**RbNa5S6 (Amm2): volume per atom controlled by biaxial strain in the (010) plane**

To locate the biaxial strain in the (010) plane that brings the volume per atom of RbNa5S6 (Amm2) to 23.22 Å³ (tolerance 0.08 Å³), we carried out a series of LDA calculations with VASP. Calculations are available only at the following settings: -1.5, 0, +1.5 and +3 %.

At 0 %, the calculation gives 22.66 Å³. Because stretching a crystal usually gives it more volume, a value that is too low indicates on which side the target lies. The next run was therefore made at +1.5 % and yielded 23.06 Å³.

The value approached the target but did not reach it. A run further along, at +3 %, gives 23.46 Å³. The search ends without a setting that meets the tolerance. The target of 23.22 Å³ falls between the results obtained at +1.5 % and +3 %, which are adjacent among the available settings. The nearest value, 23.06 Å³, belongs to +1.5 %. A straight line between the two results would reach the target at about +2.1 %.